The aim is to locate the strain along [110] under uniaxial stress for which the transverse strain of Ca3SbN (Pm-3m) comes to 0.363 % within 0.030 %, using PBEsol in ABINIT 10.8.3. Only -2, -1, +1 and +2 % are available as settings for the runs.

The search begins at −1 %, which gives 0.171 %. The value so far is too low, and since a crystal that is stretched in one direction usually shrinks across it, the next setting to try is −2 %, which gives 0.349 %. That falls within the tolerance, so no further runs are needed.